# SiGeO4 (Cmmm): setting the density by strain along [010] under uniaxial stress

Goal: find the strain along [010] under uniaxial stress at which the density of SiGeO4 (Cmmm) reaches 5.07 g/cm³, within 0.01 g/cm³. Calculations with rigid-ion Morse in LAMMPS are used to answer this. We can run at 0, +1, +2 and +3 %, with nothing in between.

A first run is made at +1 % and gives 5.11 g/cm³.

Result too high at this point. It is known that stretching a crystal usually lowers its density. Following that, +3 % was tried and gave 5.04 g/cm³.

Fitting a straight line to the last pair of runs points to about +2.1 %. At +2 %, the nearest setting on offer, the result is 5.08 g/cm³.

This meets the tolerance. Search finished.

Every run mentioned above appears in the table below, in run order.

<table>
<tr><th>strain (%)</th><th>density (g/cm³)</th></tr>
<tr><td>1</td><td>5.11</td></tr>
<tr><td>3</td><td>5.04</td></tr>
<tr><td>2</td><td>5.08</td></tr>
</table>